The task was to set the strain along a shortest lattice vector under uniaxial stress so that W2MoS6 (single layer) had an electron affinity of 4.080 eV, within 0.020 eV. Calculations with PBE+rVV10L in VASP 6.6.1 answered it. We did not relax the structures here. That had been done earlier with PBEsol. Runs were possible only at 0, +1.2, +2.4 and +4.8 %.

A first run at 0 % came out at 3.913 eV.

The first run sat at the edge of the available settings, and its value came out too low. That left one side to search. +1.2 % came next and gave 3.993 eV.

The linear estimate from the last two runs was about +2.5 %. The nearest setting we could use was +2.4 %. There the value was 4.072 eV.

The target of 4.080 eV was met at +2.4 %, with 4.072 eV. That took three runs.